This exercise finds the biaxial strain in the (111) plane giving Nb3Si (Pm-3n) a reflectance at 589 nm of 56.54 %, within 0.08 %. All runs are PBEsol calculations in GPAW 26.7.0. Only the settings -2.4, -1.2, 0, +1.2 and +2.4 % are available for runs.

The search begins at 0 %, with a result of 57.20 %. Too high, but a single point does not tell the direction. The second run, at -2.4 %, gives 56.38 %.

The target is bracketed by -2.4 % and 0 %. A run at -1.2 % gives 56.78 %. Between the neighbouring settings -2.4 % and -1.2 % the result passes the target of 56.54 %, yet neither falls within the tolerance. The closer one is -2.4 %, at 56.38 %. By linear interpolation the target would be reached at about -1.9 %.